# Finding the biaxial strain in the (001) plane that gives TiNbAl5Cu (P4/mmm) a chosen in-plane stress

This search looks for the biaxial strain in the (001) plane that gives TiNbAl5Cu (P4/mmm) an in-plane stress of -2.84 GPa, to within 0.50 GPa. Each run is a PET-MAD-S 1.6 calculation in UPET. Calculations are available only at -2, -1, +1 and +2 %.

The first run, at -2 %, gives -6.11 GPa. So far the value was too low. The search moved to +1 % because more stretching needs more tensile stress. This run gave 2.51 GPa.

The last two runs define a straight line. It meets the target at about -0.9 %. The next run is at -1 %, the nearest setting. The result is -2.84 GPa. The value is within the tolerance of the target, so the search stopped.